I am looking for a crystal among 12 crystals that contain fluorine whose entropy at 298 K is 30.46 J/(K·mol of atoms), within 0.80 J/(K·mol of atoms). Each candidate is calculated in turn with PBEsol in Quantum ESPRESSO 7.5. For each candidate, the table below lists the mean nearest-neighbour distance from earlier calculations.

| candidate | structure | mean nearest-neighbour distance (Å) |
|---|---|---|
| PbIF | P4/nmm | 2.8026 |
| BaZnAsF | P4/nmm | 2.5943 |
| Mg4H5F3 | Imm2 | 1.9520 |
| CdPdF6 | R-3 | 1.9635 |
| BaBrF | P4/nmm | 2.8894 |
| MgF2 | rutile | 1.9889 |
| Ba3PbF8 | Pm-3m | 2.6047 |
| SrF2 | fluorite | 2.4930 |
| HgPb3F8 | Pm-3m | 2.4646 |
| SrClF | P4/nmm | 2.6661 |
| HgF2 | fluorite | 2.4014 |
| CdSnF6 | R-3 | 2.0128 |

The choice is guided by earlier results for crystals that contain fluorine. In these, crystals with a larger mean nearest-neighbour distance mostly also have a higher entropy at 298 K.

First candidate: BaBrF, with an entropy at 298 K of 39.52 J/(K·mol of atoms).

Too high, so I pick BaZnAsF, whose mean nearest-neighbour distance is smaller at 2.5943 Å. Its result is 36.28 J/(K·mol of atoms).

A straight line through the last two results puts the target at a mean nearest-neighbour distance of about 2.0642 Å. Of those left, CdSnF6 comes nearest (2.0128 Å). It gives 28.51 J/(K·mol of atoms).

The value falls short, so I move to HgF2, where the mean nearest-neighbour distance is larger (2.4014 Å). It gives 34.48 J/(K·mol of atoms).

Summary after four runs: the search found no crystal. With 30.46 J/(K·mol of atoms) as the target, the search rule and the results in hand place the wanted mean nearest-neighbour distance between 2.0128 Å and 2.4014 Å, and no remaining candidate has a value there. The closest result was 28.51 J/(K·mol of atoms), for CdSnF6.